Given 13 crystals of space group Cmmm, we look for one whose minimum direct gap equals 1.336 eV within 0.200 eV, calculating candidates one by one with revPBE in GPAW 26.7.0. Structural relaxation was carried out separately, with PBEsol, prior to these calculations. For all candidates, the mean atomic mass is available beforehand:

\begin{tabular}{lr}
\hline
candidate & mean atomic mass (u) \\
\hline
Mg2AlTlCl8 & 47 \\
GeSnO4 & 43 \\
ZnCd3F8 & 46 \\
W2MoO9 & 51 \\
Ta2O5 & 63 \\
Ba2SrTi3O9 & 43 \\
TiGeO4 & 31 \\
SiGeO4 & 27 \\
Mg3ZnF8 & 24 \\
TlBiI4 & 153 \\
TlBiBr4 & 122 \\
Mg3ZnO4 & 25 \\
Ca3ZnF8 & 28 \\
\hline
\end{tabular}

For crystals of space group Cmmm, earlier results indicate that the minimum direct gap is mostly smaller where the mean atomic mass is higher. The choice of candidates follows this trend.

The first candidate is TlBiI4. Its minimum direct gap comes out as 0.991 eV. The result is below target, so a lower mean atomic mass is called for. TlBiBr4 has 122 u and comes out at 1.239 eV. The search therefore ends with this crystal.